PBE calculations in VASP, one candidate at a time, are used to find which of 12 crystals that contain aluminium reaches an elastic constant C11 of 71.46 GPa within 10.00 GPa.

Each candidate's formation energy, taken from earlier calculations, is listed in the table.

| candidate | structure | formation energy (eV/atom) |
|---|---|---|
| Al3NiCu2 | P-3m1 | -0.3550 |
| AlGa2N3 | I-4m2 | -0.7690 |
| Al2SbAs | P3m1 | -0.2812 |
| AlIn3Sb3As | R3m | -0.1512 |
| InAlN2 | R-3m | -0.3147 |
| AlGa2As2P | I-4m2 | -0.4098 |
| AlGa2N3 | P3m1 | -0.7750 |
| AlAgTe2 | P-3m1 | -0.1884 |
| Al2Co | I4/mmm | -0.4227 |
| TaAl | P4/mmm | -0.2256 |
| YZnAlPd | F-43m | -0.6137 |
| Al2CuIr | P4/mmm | -0.5748 |

Earlier results show that crystals that contain aluminium with a higher formation energy mostly have a lower elastic constant C11. The selection follows this trend.

1. The first candidate, AlGa2As2P, gives 133.00 GPa.
2. The value is too high. Al2SbAs, with a higher formation energy (-0.2812 eV/atom), gives 102.45 GPa.
3. The result exceeds the target. Next is TaAl, with a higher formation energy of -0.2256 eV/atom, which yields 345.71 GPa.
4. TaAl departs from the expected trend, moving away from the target. Factors beyond the formation energy matter, and the search continues. To lower the result, the next candidate has a higher formation energy: AlIn3Sb3As at -0.1512 eV/atom, yielding 74.55 GPa.

This crystal fulfils the requirement, and the search is complete after four runs.